**Ba2In2O5 (Ima2): share of Ba replaced by Sr required for a given lattice parameter c**

At which share of Ba replaced by Sr does the lattice parameter c of Ba2In2O5 (Ima2) come to 5.995 Å, within 0.007 Å? This is determined by calculations with PBE in VASP 6.6.1. Only 0, 25, 50, 75 and 100 % are available as settings for the runs.

A first run at 75 % gives a value of 5.959 Å. The value falls short of the target. To establish which way to go, a run at 50 % follows. It gives 5.997 Å. This agrees with the target within tolerance, which ends the search. An interpolation between the runs places exactly 5.995 Å at about 51.3 %.